Among 12 films that contain selenium, which one has an electron affinity of 3.3 eV? The tolerance is 0.1 eV. Candidates are calculated one after another with HSEsol in VASP. All calculations start from structures that PBEsol had already relaxed. Earlier calculations provide one band gap per candidate. The table lists these values.

```
candidate          crystal structure                     film  band gap (eV)
Cd2HgTe2Se(11-20)               P3m1                    6.8 Å           1.89
CdPbTeSe(11-20)                  R3m                    8.5 Å           1.46
Hg2TeSe(11-20)                   R3m                    9.0 Å           1.17
Hg5Te4Se(010)                     Cm                    9.1 Å           1.22
Zn2Hg2SeS3(11-20)                  –   8 Å, Se at the surface           2.29
ZnSe(110)                zinc blende                   17.9 Å           2.63
Zn2SeS(11-20)                    R3m                    3.9 Å           3.69
Ti4SeO7(100)                       –  12 Å, Se at the surface           2.21
Bi2SeO2(100)                  I4/mmm                    7.7 Å           2.11
TaAlSeO3(001)                      –  10 Å, Se at the surface           1.89
PdSeS(010)                    Pca2_1                   17.1 Å           0.21
Zn3SeS2(11-20)                  P3m1                    7.7 Å           3.38
```

Earlier results for films that contain selenium show that those with a larger band gap mostly have a smaller electron affinity. This trend guides the choice of candidates.

We start with Zn2Hg2SeS3(11-20). The calculation gives 4.1 eV. Too high, so we move to a larger band gap. The candidate is Zn3SeS2(11-20), at 3.38 eV. The calculation yields 3.3 eV. This is the crystal that was looked for. No further candidates need to be checked.